**Screening crystals of space group Cc by minimum direct gap**

The target is a minimum direct gap of 1.460 eV, with a tolerance of 0.200 eV. We compute candidates from 14 crystals of space group Cc one after the other, using LDA in GPAW. Before these calculations, we relax the crystal structures with PBEsol.

The candidates and their known mean atomic mass are:

| candidate | mean atomic mass (u) |
|---|---|
| BiSbSe3 | 114 |
| Si3Ge3N8 | 30 |
| SiO2 | 20 |
| AlGaInN3 | 42 |
| ZnP2O6 | 25 |
| SiGeN2O | 29 |
| Ga2CdO4 | 45 |
| In2S3 | 65 |
| BiSbS3 | 85 |
| Ga2PbO4 | 59 |
| InSbSe3 | 95 |
| BaGa2O4 | 49 |
| GaAuS3 | 73 |
| Al2S3 | 30 |

Among crystals of space group Cc, a higher mean atomic mass has mostly gone together with a smaller minimum direct gap in earlier results, and the search makes use of this. We start with Al2S3. The calculation gives 2.743 eV. This is too high, so we take a crystal with a higher mean atomic mass next: BaGa2O4, whose mean atomic mass is 49 u. It gives 2.956 eV. With BaGa2O4 we move away from the target despite its mean atomic mass. We keep searching. To lower the result, we pick In2S3, whose mean atomic mass is higher at 65 u. The calculation gives 1.396 eV. The value meets the target of 1.460 eV within the tolerance, so this crystal is the one we want.